The task: among 11 crystals that contain copper, find a crystal with a Young's modulus of 57.02 GPa, within 3.00 GPa. UPET with PET-OMat-S calculates one candidate after another.

We know the volume per atom of each candidate from earlier calculations, and the table shows these values.

| candidate | structure | volume per atom (Å³) |
|---|---|---|
| Al2Cu3Ru3 | R-3m | 13.119 |
| HfCuN2 | I4_1/amd | 11.573 |
| TiNbCu2 | Pmmm | 14.711 |
| Ni4CuAgSb2 | Pm | 14.423 |
| Al2Cu2Pt | R3m | 14.043 |
| LaNi2Cu3 | Cmmm | 15.041 |
| SrCuSb | half-Heusler | 26.212 |
| Al8Cu3Pt | C222 | 15.351 |
| CuAuPd | P2/c | 15.219 |
| VCu4O4 | I-4 | 11.661 |
| Cu2AgAuSn2 | I4mm | 18.732 |

Earlier results for crystals that contain copper guide the search. In these crystals, the Young's modulus is mostly lower when the volume per atom is larger.

Starting with Ni4CuAgSb2, we find a Young's modulus of 84.59 GPa. Too high, so we pick a crystal with a larger volume per atom, namely Al8Cu3Pt at 15.351 Å³. It yields 58.35 GPa. That matches the target of 57.02 GPa, and the search stops after two runs.